## The biaxial strain in the (001) plane at which SrTe (rock salt) reaches the wanted minimum direct gap

Our aim was to tune the biaxial strain in the (001) plane until the minimum direct gap of SrTe (rock salt) came within 0.005 eV of 2.332 eV. All runs were done in ABINIT 10.8.3 with PBEsol. Our choice was restricted to the settings we could actually run, which were -1.6, -0.8, 0, +0.8 and +1.6 %.

The run at 0 % comes out at 2.305 eV. The result is too low. With only one point the direction is unclear, so we checked −0.8 % as well: 2.255 eV.

A linear estimate based on the last two runs gives about +0.43 %. We ran +0.8 %, as close to that as possible, and obtained 2.320 eV. We moved in the right direction, just not far enough. Going on to +1.6 % gives 2.333 eV. This meets the target of 2.332 eV within the tolerance, which ends the search.

The table that follows gives each of these runs in the order they were performed.

```
strain (%)	minimum direct gap (eV)
0	2.305
-0.8	2.255
0.8	2.320
1.6	2.333
```